Which of 8 crystals with the cubic perovskite structure has a lattice parameter a of 3.822 Å, within 0.020 Å? Candidates are calculated one at a time with PW91 in GPAW.

The candidates and their known mean atomic masses are listed below.

| candidate | mean atomic mass (u) |
|---|---|
| LaAlO3 | 43 |
| PbZrO3 | 69 |
| BaZrO3 | 55 |
| BaTiO3 | 47 |
| CsCdF3 | 60 |
| SnPbO3 | 75 |
| CsPbBr3 | 116 |
| KTaO3 | 54 |

We rely on a trend found in earlier results for crystals with the cubic perovskite structure. A higher mean atomic mass there mostly comes with a larger lattice parameter a. This trend informs which candidate to try. For SnPbO3, the first candidate, the lattice parameter a is 4.109 Å. Since the value is too high, CsCdF3 is taken next for its lower mean atomic mass of 60 u. The result is 4.535 Å. CsCdF3 does not follow the rule of thumb, as its result moved away from the target. Other factors besides the mean atomic mass play a role. Since the value is too high, BaTiO3 is taken next for its lower mean atomic mass of 47 u. The result is 4.024 Å. The result is above the target. A lower mean atomic mass is chosen next: LaAlO3, with 43 u, which gives 3.815 Å. The crystal therefore meets the target. No further candidates were examined.